The task is to find, among 11 crystals with the Heusler structure, one with a density of 9.0 g/cm³ ± 0.2 g/cm³. Candidates are calculated one after another with AM05 in SIESTA.

The following table lists the candidates with their mean atomic mass, which is known beforehand.

```
candidate,mean atomic mass (u)
CaCdAu2,136.61
Al2CuRh,55.10
MnCo2Si,50.22
LiGa2Pt,85.37
Co2CuSn,75.03
LiGa2Pd,63.20
Ti2CuMo,63.81
CsK2Bi,105.02
Al2CoNi,42.90
ZnCu2Ge,66.28
LiAg2Ge,73.83
```

A guide for the search comes from earlier results for crystals with the Heusler structure. Within this group, a higher mean atomic mass mostly goes with a higher density.

Al2CuRh is calculated first, and its density is 7.0 g/cm³. The result lies below the target, which points to a higher mean atomic mass. The next candidate is LiGa2Pt, with 85.37 u, and it gives 10.0 g/cm³. From the last two points, a straight line suggests a mean atomic mass of about 75.28 u. Among those left, Co2CuSn is closest at 75.03 u. Its result is 9.8 g/cm³. Since the value is too high, the next crystal should have a lower mean atomic mass. The choice is Ti2CuMo, at 63.81 u, and it yields 7.3 g/cm³. The straight line through the two latest results reaches the target at a mean atomic mass near 71.44 u, so LiAg2Ge, at 73.83 u the nearest remaining choice, is calculated next. It gives 7.8 g/cm³. The search is concluded at this step. Given the rule that guided it and the values obtained, the mean atomic mass sought lies between 73.83 u and 75.03 u. Among the candidates that have not been tried, there is none in this range. For comparison, the closest result was that of Co2CuSn, at 9.8 g/cm³, after five runs in total.